Here the aim is to adjust the biaxial strain in the (0001) plane until the volume per atom of PtSe2 (CdI2 type) comes within 0.01 Å³ of 19.58 Å³. Each run is a calculation with PBE+D3(BJ) in VASP 6.6.1. The available settings are limited to -3, -2, -1 and 0 %, and the answer must be sought among these.

At 0 %, the calculated value is 19.79 Å³.

The value so far is too high. We know that stretching a crystal usually gives it more volume, so the next setting to try is -2 %. It gives 19.58 Å³. With this result the target is met within the tolerance. In total the search required two runs.